# A beginner's guide to choosing among crystals of space group R3m by volume per atom

Using LDA in SIESTA, we calculate the volume per atom of one candidate at a time, looking among 12 crystals of space group R3m for one that gives 17.74 Å³ within 0.70 Å³.

Each candidate's mean atomic mass is known in advance and appears in the table.

```
candidate,mean atomic mass (u)
ReTeS,115
Zn2HgS3,71
ZrVC,51
Si5Ge2C3,32
Ge2BiSb3Te8,124
GaBAs2,58
GaInTe2,110
GeSnBi2Te5,139
MgZn3HgS5,58
Zr2BrN2Cl,54
In5AsP4,77
LiAlNCl,21
```

Earlier results tell us something helpful about crystals of space group R3m: those with a higher mean atomic mass mostly have a larger volume per atom. We let this guide the search.

Our first calculation is for Ge2BiSb3Te8, with a result of 29.87 Å³.

The result is above the target. Following the rule of thumb, we move to a lower mean atomic mass and choose GaBAs2 (58 u), which gives 17.88 Å³.

We are now close enough to the target of 17.74 Å³, and this crystal is the one we wanted.